The search looks among 11 sheets that contain gallium for one with a minimum direct gap of 1.666 eV, within 0.050 eV. Candidates are calculated one by one with LDA in GPAW.

For each candidate, the mean nearest-neighbour distance is known from earlier calculations:

```
candidate                          form  mean nearest-neighbour distance (Å)
GaGeTe                     single layer                                2.486
GaInSe2            parallel, Se over Se                                2.528
GaP                        single layer                                2.244
Ga2TeSe                    single layer                                2.476
GaSbTe2S                   single layer                                2.716
GaS                            4 layers                                2.326
GaSe            turned 180°, Se over Ga                                2.429
GaSnBiSe4                  single layer                                2.750
GaBCO                      single layer                                1.758
Ga2SeS     turned 180°, S over a hollow                                2.384
GaInTeSe                   single layer                                2.595
```

Among sheets that contain gallium, a larger mean nearest-neighbour distance has mostly gone with a smaller minimum direct gap in earlier results. The search uses this to pick the next candidate. For Ga2TeSe, the first candidate, the minimum direct gap comes out as 1.250 eV. Since the value is below the target, GaP is chosen for its smaller mean nearest-neighbour distance of 2.244 Å. Its result is 2.147 eV. The last two results, joined by a straight line, point to a mean nearest-neighbour distance of about 2.368 Å. Ga2SeS, at 2.384 Å, is the closest left and gives 1.769 eV. A straight line through the last two points suggests a mean nearest-neighbour distance of about 2.422 Å, so GaSe, with 2.429 Å, is next. It gives 1.641 eV. The crystal matches the target of 1.666 eV. The search ends after four runs.